### Targeting a prescribed lattice parameter c of AlB2PN2 (P-6m2) via the pressure

At which pressure does AlB2PN2 (P-6m2) attain a lattice parameter c of 19.56 Å (tolerance 0.06 Å)? This is addressed with PET-OMat-S+D3(BJ) calculations performed in UPET. Calculations are available only at the following settings: 0, 1, 2 and 3 GPa.

The first run, at 0 GPa, gives 20.14 Å. The result so far is too high. Given that pressure usually shortens the lattice parameters, 1 GPa is chosen next and yields 19.59 Å. This agrees with the target within the tolerance. The search ends after two runs.